### Search over biaxial strain in the (0001) plane for a set mean nearest-neighbour distance in NbS2 (CdI2 type)

For NbS2 (CdI2 type), the biaxial strain in the (0001) plane is varied until the mean nearest-neighbour distance comes within 0.001 Å of 2.478 Å. All runs use PBE+D3(BJ) in VASP. Runs are available only at 0, +1, +2 and +3 %.

First run: 2.467 Å at 0 %.

The last result was too low. The choice of the next setting follows from the fact that stretching a crystal usually moves its atoms apart. That setting is +1 %. It yields 2.473 Å.

A straight line through the last two runs reaches the target at about +1.8 %. The nearest available setting is +2 %. It gives 2.478 Å.

This is within the tolerance of the target. The search ends.